A survey of crystals of space group Fd-3m for a chosen band gap

Which of 12 crystals of space group Fd-3m has a band gap of 3.6 eV, within 0.1 eV? The band gap is determined for one candidate at a time with GPAW using HSE06@PBE. The structures had been optimised beforehand with PBEsol, a different method from that of the present calculations. Each candidate's mean atomic mass, known from the outset, is collected in the table that follows.

```
candidate,mean atomic mass (u)
SiO2,20
SnO2,50
KAlO2,25
La2Pt2O7,71
Cd2Sb2O7,53
CaMgS2,32
La2Zr2O7,52
AlTlO2,66
Pb2SeS,131
Y2Ge2O7,40
RbAlO2,36
NaTaO3,50
```

For crystals of space group Fd-3m, earlier results show that the mean atomic mass and the band gap mostly move in opposite directions, with a higher mean atomic mass usually coinciding with a smaller band gap, and the search made use of this.

Calculated first, CaMgS2 has a band gap of 3.9 eV. Too high a result leads next to RbAlO2, whose mean atomic mass of 36 u is higher, and the calculation gives 5.1 eV. The result for RbAlO2 has moved away from the target, contrary to the rule of thumb, so the mean atomic mass is evidently not all that matters. As the result exceeds the target, the search turns to a crystal with a higher mean atomic mass, namely AlTlO2 (66 u), and obtains 3.6 eV. The crystal thus satisfies the requirement, and the search concluded after three runs.